# Crystals of three elements: search for a set Young's modulus

This search looked for a crystal among 14 crystals of three elements whose Young's modulus came to 169 GPa within 6 GPa, calculating each candidate in turn with PET-MAD-S 1.6 in UPET. Earlier calculations had already given the mean nearest-neighbour distance of every candidate. These values were as follows.

| candidate | mean nearest-neighbour distance (Å) |
|---|---|
| Ga3Pd4Si (R3) | 2.5183 |
| Ge3Sn3N8 (R3) | 1.8899 |
| ScInN2 (P2/m) | 2.2642 |
| Al3SbP2 (P3m1) | 2.4186 |
| ZnSnN2 (R3m) | 2.0387 |
| Zn3Te2S (Cm) | 2.4642 |
| Zr4W3N7 (C2/m) | 2.1590 |
| ZnHgS2 (P3m1) | 2.3923 |
| Pd4Si3Ge (Pm) | 2.4535 |
| Li2Ag3Au3 (P-3m1) | 2.7747 |
| Cd2PI (P3m1) | 2.6045 |
| Li3SbTe4 (Cmmm) | 2.9910 |
| ZrTaSi2 (R-3m) | 2.5887 |
| K8Sb5P (Cm) | 3.1882 |

For crystals of three elements, earlier results showed that the Young's modulus was mostly lower where the mean nearest-neighbour distance was larger. The search made use of this.

1. The first candidate, Cd2PI, gave a Young's modulus of 24 GPa.
2. The result fell short of the target, and Ge3Sn3N8, whose mean nearest-neighbour distance was 1.8899 Å, was chosen for its smaller mean nearest-neighbour distance. It gave 176 GPa.
3. A linear estimate through the last two results suggested a mean nearest-neighbour distance near 1.9228 Å. The nearest remaining candidate, ZnSnN2 at 2.0387 Å, yielded 167 GPa.

ZnSnN2 met the target with 167 GPa, after three runs.